The aim is to find the biaxial strain in the (11-20) plane that brings the maximum zone-centre phonon frequency without LO shift of Cu (hcp) to 233.87 cm⁻¹, within a tolerance of 3.00 cm⁻¹. The calculations are carried out with ADP in LAMMPS 22 Jul 2025. It should be recorded that runs were possible at -2.4, -1.2, 0, +1.2 and +2.4 % and at no other settings.

The initial run at -1.2 % returned 275.81 cm⁻¹. The value exceeds the target, and one run alone does not indicate the direction. A second run at -2.4 % gave 287.57 cm⁻¹. A linear estimate from the last two results places the target near +3.1 %. The run at +2.4 %, the closest setting available, gave 234.83 cm⁻¹. The target is thus met within the tolerance, and the search concludes.